Finding the pressure at which In7Au4Sb (Amm2) reaches a given lattice parameter c

The task is to find the pressure at which In7Au4Sb (Amm2) has a lattice parameter c of 12.9815 Å, within 0.0100 Å. For this, calculations are made with PBEsol in VASP. The choice of settings is limited, since a run can be set up only at 0, 1, 2, 3 and 4 GPa.

A value of 13.0425 Å is found in the first run, which is made at 1 GPa. A value that is too high has been obtained. As pressure usually shortens the lattice parameters, the next run is made at 2 GPa. This run yields 12.9873 Å. The result is close enough to the target, 12.9815 Å, and no further runs are needed. In total, two runs were made.